Reaching a chosen mean nearest-neighbour distance in HfTiPb2O6 (Pmm2) by adjusting the biaxial strain in the (001) plane

For HfTiPb2O6 (Pmm2), the biaxial strain in the (001) plane giving a mean nearest-neighbour distance of 2.054 Å within 0.001 Å is sought through PBE calculations in VASP. The accessible settings are limited to -3, -2, -1 and 0 %.

Starting from -2 %, the result is 2.038 Å. At this stage the result is too low. It is known that stretching a crystal usually moves its atoms apart. The search therefore moves to 0 %, which yields 2.054 Å. This value is within the tolerance, and the search stops here after two runs.